Here the question is which of 13 crystals that contain cadmium has a band gap of 1.514 eV, within 0.090 eV. To answer it, I calculate the band gap with PBE in GPAW, one crystal at a time. The geometries were fixed in advance by a relaxation with PBEsol, and these calculations used them as they were. The following list shows the mean atomic mass of all candidates, which is available before the search begins.

| candidate | mean atomic mass (u) |
|---|---|
| MgCdS2 (Cm) | 50.21 |
| MgCdSe2 (Aem2) | 73.66 |
| Cd3Te2Se (P-3m1) | 111.90 |
| Cs2CdSnBr5Cl (Amm2) | 93.19 |
| CdF2 (rutile) | 50.14 |
| CdAuPb8 (C222) | 196.70 |
| Zn2CdS3 (P3m1) | 56.56 |
| MgCd2Te3 (Imm2) | 105.32 |
| CdPbSe2 (P3m1) | 119.39 |
| CaCd3 (Cu3Au type) | 94.33 |
| Zn3Be2CdTe6 (P1) | 91.01 |
| Zn3Ga2Cd3 (Amm2) | 84.10 |
| Mg5Cd3S8 (Cmm2) | 44.70 |

Earlier results on crystals that contain cadmium link a higher mean atomic mass to a smaller band gap in most cases, and I rely on that when picking candidates.

For CdF2, the first crystal I calculate, the result is 2.861 eV.

Too high, so the next candidate should have a higher mean atomic mass. I pick MgCd2Te3, with 105.32 u, which gives 1.302 eV.

If I draw a straight line through the last two results, the target falls at a mean atomic mass of about 97.82 u. The closest remaining candidate is CaCd3, at 94.33 u, and it yields 0.000 eV.

I expected CaCd3 to come closer, but its result moved away from the target. The mean atomic mass is clearly not all that counts, so I continue. Since the value is too low, I choose a crystal with a lower mean atomic mass, namely MgCdS2 at 50.21 u. Its result is 2.135 eV.

A straight line through the last two results puts the target at a mean atomic mass of about 63.04 u. Of the crystals left, Zn2CdS3 comes nearest, with 56.56 u, and it gives 1.502 eV.

That matches the target of 1.514 eV, and I stop after five runs.